Which thickness of a film with (11-20) faces gives LiGaTe2 (R3m) an ionisation energy of 5.66 eV within 0.02 eV? Calculations with r2SCAN in the unnamed plane-wave code answer this. Structure relaxation had been done beforehand with PBE. The accessible settings are limited to 6.6, 11, 15.4 and 19.8 Å.

At 11 Å, the first calculation yields 5.46 eV. The value is too low, but a single point gives no direction. At 15.4 Å the result is 5.37 eV. The result moved away from the target. Reversing direction, the next run at 6.6 Å returns 5.67 eV. With the result this close to 5.66 eV, within the tolerance, no further runs are needed. The search took three runs.